**Searching among crystals that contain palladium for a given maximum atomic spin moment**

Which of 13 crystals that contain palladium has a maximum atomic spin moment of 0.774 μB, to within 0.100 μB? The maximum atomic spin moment is calculated with PBEsol in FLEUR, one candidate at a time. The crystal structures had been relaxed beforehand with PBE.

For each candidate the density of states near the Fermi level has been calculated before, and the values are listed in the table.

```
candidate           DOS within 0.2 eV of the Fermi level (states/eV per atom)
MnFe4Ni3Pd2 (P4mm)                                                       0.79
FeNi4Pd2Pt (P4mm)                                                        1.24
Ni3Pd (Cmmm)                                                             1.53
MnFePd6 (P4/mmm)                                                         0.76
MnFeCoPd (P4mm)                                                          1.01
Fe5Co4Pd (P4/mmm)                                                        0.70
Ni2PdPt (P4mm)                                                           1.48
CoPd (R-3m)                                                              1.16
MnCoNiPd (Pmm2)                                                          0.79
Fe3Pd2 (R-3m)                                                            1.05
Co2PdPt (Pmmm)                                                           1.24
Co2NiPd (P-6m2)                                                          1.07
CoPd (C2/m)                                                              1.20
```

Among crystals that contain palladium, a higher density of states near the Fermi level has mostly gone with a smaller maximum atomic spin moment in earlier results, and this guides which candidate to try.

We begin with CoPd (R-3m), and its maximum atomic spin moment is found to be 1.963 μB. The result is above the target. The next candidate should have a higher density of states near the Fermi level, and Ni3Pd, at 1.53 states/eV per atom, gives 0.708 μB. So this is the crystal we were seeking, and no further candidates need be examined.